Which of the crystals of space group R3m reaches the wanted minimum optical phonon frequency?

Among 9 crystals of space group R3m, we look for a minimum optical phonon frequency of 95 cm⁻¹ within 3 cm⁻¹, running PET-MAD-S 1.6 calculations in UPET 0.3.1 for one candidate at a time.

Earlier calculations provide the mean nearest-neighbour distance of each candidate, listed below.

```
candidate    mean nearest-neighbour distance (Å)
Si4Ge2SnC3                                  2.02
CdGeN2                                      1.92
ZnSiSbP                                     2.42
Mg2Cd2HgSe5                                 2.62
Zn3Cd5SeS7                                  2.44
Hg5Se4S                                     2.65
Si6GeC3                                     1.96
Zn2TeSe                                     2.51
Ga6BSb7                                     2.57
```

For crystals of space group R3m, earlier results show that the minimum optical phonon frequency mostly falls as the mean nearest-neighbour distance rises, with a larger mean nearest-neighbour distance giving a lower minimum optical phonon frequency. This steers the search.

We start with Zn2TeSe, which gives 52 cm⁻¹. We are below the target and move to a smaller mean nearest-neighbour distance: Si4Ge2SnC3, at 2.02 Å, yields 52 cm⁻¹. The last value lies below the target, so the next candidate needs a smaller mean nearest-neighbour distance. We choose CdGeN2 (1.92 Å), which gives 94 cm⁻¹. This is the crystal in question, and the search ends after three runs.